Our goal is to find, among 13 crystals that contain niobium, a crystal with a formation energy of -0.500 eV/atom, to within 0.050 eV/atom. The formation energy is calculated with PBE+rVV10L in VASP, one candidate at a time. From earlier calculations, we already know the mean nearest-neighbour distance of each candidate:

```
candidate     structure  mean nearest-neighbour distance (Å)
NbAg               Cmmm                                2.728
Ta2Nb3             R-3m                                2.824
TaNbN2             Pmm2                                2.225
NbMoTe2Se2        P-6m2                                2.681
NbN         zinc blende                                2.070
NbWMo2Ge8          Pmmm                                2.712
TiNbC2           P4/mmm                                2.207
NbAl3            I4/mmm                                2.718
TaNbP2            P-6m2                                2.541
Nb2Te3Se           P3m1                                2.741
NbGa3            I4/mmm                                2.695
HfNbO4            P-4m2                                2.063
NbP             WC type                                2.540
```

Earlier results give a useful rule for crystals that contain niobium: where the mean nearest-neighbour distance is larger, the formation energy is mostly higher as well. We let this guide the choice.

Starting with NbWMo2Ge8, the formation energy is -0.168 eV/atom. The result exceeds the target. The next choice, TaNbP2, has a smaller mean nearest-neighbour distance of 2.541 Å and gives -0.996 eV/atom. If we draw a straight line through the last two points, the target sits near a mean nearest-neighbour distance of 2.643 Å. The nearest remaining candidate is NbMoTe2Se2, at 2.681 Å, which gives -0.495 eV/atom. That settles it: this is the crystal we were looking for, found after three runs.